The task was to set the volume per atom so that CdTe (zinc blende) had a band gap of 1.05 eV, within 0.04 eV. Calculations with PBE+D3(BJ) in VASP 6.6.1 answered it. Runs were possible only at 29.214, 30.963, 32.263, 32.922, 33.58, 34.239, 34.601 and 37.707 Å³.

The first run was at 33.58 Å³. It gave 0.81 eV. That was too low. One run did not show which way to go, so we tried 34.239 Å³. It gave 0.75 eV.

A linear estimate put the target at about 30.94 Å³. The next run used 30.963 Å³, the nearest setting. Result: 1.07 eV. The result was close enough to the target of 1.05 eV. The search ended after three runs.

The table shows each run in turn, from the first to the last.

| volume per atom (Å³) | band gap (eV) |
|---|---|
| 33.58 | 0.81 |
| 34.239 | 0.75 |
| 30.963 | 1.07 |